Searching crystals of three elements for a chosen volume per atom

Among 14 crystals of three elements, we look for one with a volume per atom of 30.00 Å³, to within 0.80 Å³. Each candidate is calculated in turn with r2SCAN+D3(BJ), using VASP.

Each candidate's mean atomic mass is known in advance. Here they are.

\begin{tabular}{lrr}
\hline
candidate & structure & mean atomic mass (u) \\
\hline
Mg2SeS & P-4m2 & 40 \\
NaTlF2 & R-3m & 66 \\
Ba3BiN & P6\_3/mmc & 127 \\
KNO3 & R3m & 20 \\
Sn2SO3 & R-3m & 53 \\
Hg6PbTe7 & R3m & 165 \\
Ga5Sb3As2 & R3m & 86 \\
ZnSn2O3 & P4/nmm & 58 \\
Sn3Se4S2 & P-3m1 & 82 \\
GaTlS2 & P3m1 & 85 \\
GaInSe2 & R3m & 86 \\
MoTe4Br & P-1 & 114 \\
InBN2 & Pmm2 & 38 \\
CrGeTe3 & R-3 & 101 \\
\hline
\end{tabular}

We are guided by earlier results for crystals of three elements, in which those with a higher mean atomic mass mostly show a larger volume per atom. Our first choice is GaTlS2. The result is 24.08 Å³. Since the value is too low, we pick a candidate with a higher mean atomic mass. That is Ba3BiN, at 127 u, which yields 33.51 Å³. Treating the last two results as lying on a straight line, we expect the target near a mean atomic mass of 111 u. We take MoTe4Br, whose mean atomic mass of 114 u is closest, and get 30.39 Å³. This is the crystal we were looking for, and the search ends here.